# Which of the crystals that contain oxygen has the wanted minimum direct gap

One candidate at a time, rev-vdW-DF2 calculations in Quantum ESPRESSO give the minimum direct gap of 14 crystals that contain oxygen, until one reaches 1.998 eV within 0.090 eV.

Previous calculations supply the following values of volume per atom:

| candidate | volume per atom (Å³) |
|---|---|
| SiO2 (CdI2 type) | 9.55 |
| CdSnO2 (P4/nmm) | 16.23 |
| ZnO (P4_2/mnm) | 12.59 |
| Mg2CdPbO4 (P4mm) | 15.39 |
| Mg3CdO4 (Pm-3m) | 10.70 |
| CdSn3O4 (Cm) | 16.61 |
| Pb3TeO6 (P2_1/m) | 18.39 |
| TiGeO4 (P-4m2) | 9.92 |
| ZnPb2O3 (P4/nmm) | 18.74 |
| GeSnO2 (Cmc2_1) | 16.46 |
| MgHf2GeO6 (R3) | 12.34 |
| LiAsO2 (P4mm) | 12.37 |
| LiBiO2 (P4mm) | 14.16 |
| LiPO3 (R3m) | 15.71 |

For crystals that contain oxygen, previous calculations show a trend: as the volume per atom rises, the minimum direct gap mostly falls. A larger volume per atom therefore suggests a smaller minimum direct gap.

The calculation for ZnO, the first candidate, gives 0.726 eV. The last value is too low. A smaller volume per atom points to TiGeO4, at 9.92 Å³, which gives 1.948 eV. The result for TiGeO4, 1.948 eV, meets the target of 1.998 eV after two runs.